Using PBE+D4 in CP2K 2026.2, we searched among 9 films that contain nitrogen for one whose electron affinity is 3.990 eV, allowing a deviation of 0.040 eV, and calculated the candidates one by one. We took the crystal structures as relaxed earlier with PBE. Previous calculations provide the band gap for all candidates, which are summarised in the table that follows.

```
candidate	crystal structure	film	band gap (eV)
GaBPN(11-20)	R3m	4.8 Å	0.479
Al9SbAs2N6(100)	–	10 Å, Sb at the surface	1.315
InN(110)	zinc blende	10.7 Å	0.405
Al9As2PN6(100)	–	10 Å, P at the surface	1.296
AlN(10-10)	wurtzite	5.4 Å	2.618
Al8SbAs4P2N(11-20)	–	8 Å, N at the surface	1.245
AlIn2N3(100)	Cmc2_1	15.4 Å	0.796
AlGaPN(11-20)	R3m	8.7 Å	0.260
Al3AsN2(100)	–	10 Å, As at the surface	1.326
```

The selection was guided by the trend seen earlier for films that contain nitrogen, in which a larger band gap mostly comes with a smaller electron affinity.

1. For InN(110), the first candidate, the electron affinity turned out to be 4.803 eV.
2. This is too high, so we turned next to a crystal with a larger band gap, namely Al3AsN2(100), whose band gap is 1.326 eV. It gave 3.868 eV.
3. From a linear estimate based on the last two results we expected the target near a band gap of 1.206 eV, so we took Al8SbAs4P2N(11-20), the closest remaining candidate at 1.245 eV, and obtained 4.014 eV.

The calculation for Al8SbAs4P2N(11-20) gave 4.014 eV, which satisfies the target of 3.990 eV. In total the search took three runs.